**Searching crystals that contain germanium for a wanted maximum zone-centre phonon frequency without LO shift**

In this part we want to find which of 12 crystals that contain germanium has a maximum zone-centre phonon frequency without LO shift of 462.1 cm⁻¹, within 10.0 cm⁻¹. The maximum zone-centre phonon frequency without LO shift is calculated for one candidate at a time with PET-OMat-S in UPET. To guide the search, the table shows the known mean atomic mass of each candidate.

| candidate | structure | mean atomic mass (u) |
|---|---|---|
| Ni2PdRuGe4 | Pm | 77 |
| LaAlAu3Ge | P2/m | 138 |
| MgGeN2 | P3m1 | 31 |
| TiTaSiGe | Pm | 82 |
| Ge4Sn3Se7 | C2/m | 86 |
| TiTaSiGe | Cm | 82 |
| SiGe | Cm | 50 |
| CdRhGe3 | I4mm | 87 |
| Ta6Si2Ge | P-62m | 135 |
| In2GeTe2S2 | Imm2 | 89 |
| Si3Ge5Sn2 | C2 | 68 |
| FePdSiGe | P2_1 | 66 |

Among crystals that contain germanium, earlier results show that a lower maximum zone-centre phonon frequency without LO shift is mostly found where the mean atomic mass is higher. This guided our choice. The first candidate is In2GeTe2S2, and its maximum zone-centre phonon frequency without LO shift comes out as 266.2 cm⁻¹. This is lower than we want, so we went to SiGe, whose mean atomic mass of 50 u is lower. We get 467.2 cm⁻¹. This matches 462.1 cm⁻¹ within the tolerance, so the search is over.